## Tuning the mean nearest-neighbour distance of Ta2WS6 (Cm) by biaxial strain in the (001) plane

The aim of this series is to determine at which biaxial strain in the (001) plane the mean nearest-neighbour distance of Ta2WS6 (Cm) reaches 2.443 Å, within 0.001 Å. Calculations with PBE+D3(BJ) in GPAW 26.7.0 are used to answer this. It should be noted that results can be obtained only at 0, +0.75, +1.5 and +2.25 %.

The initial run was made at 0 % and produced 2.428 Å. It is established that stretching a crystal usually moves its atoms apart. Given that the value so far is too low, the next setting to examine is +0.75 %, and its result is 2.433 Å.

On a straight-line estimate through the last two results, the target lies at about +2.25 %. The next run was therefore made at +2.25 %, the nearest possible setting, and gave 2.443 Å. This value agrees with the target of 2.443 Å within the tolerance, and the search ends here.